I wanted to find the pressure at which the density of InCuBr4 (C2/m) reaches 5.571 g/cm³, within 0.020 g/cm³, using SevenNet-l3i5+D3(BJ) calculations in SevenNet. Calculations can be carried out at 0, 0.5, 1, 1.5 and 2 GPa and at no other setting.

Starting point: 0 GPa, result 5.144 g/cm³.

So far the result is too low. It is known that pressure raises the density. On that basis I continued with 0.5 GPa, which gave 5.287 g/cm³.

A straight line through the last two runs reaches the target at about 1.49 GPa. The nearest available setting is 1.5 GPa, which gave 5.500 g/cm³.

From a straight line through the last two runs I expected the target near 1.83 GPa. The run at 2 GPa, the nearest setting, gave 5.584 g/cm³.

The result lies within the tolerance of the target, so no further runs are needed.